Finding the biaxial strain in the (10-10) plane at which AlAgS2 (P3m1) reaches a given density

We want to find the biaxial strain in the (10-10) plane that brings the density of AlAgS2 (P3m1) to 4.43 g/cm³, with a tolerance of 0.01 g/cm³, using HSE06 calculations in the unnamed code. Only the settings -1, -0.5, 0, +0.5 and +1 % are open to calculation, so the search proceeds over this list alone.

A first calculation at -0.5 % yields 4.52 g/cm³.

At this stage the value is too high. It is known that stretching a crystal usually lowers its density, and so the setting +0.5 % should bring the value closer to the target. The run gives 4.46 g/cm³.

The straight line through the two latest runs meets the target at about +1.00 %. Taking the nearest available setting, +1 %, we find 4.43 g/cm³.

The result lies within the tolerance, and the search for 4.43 g/cm³ is complete after three runs.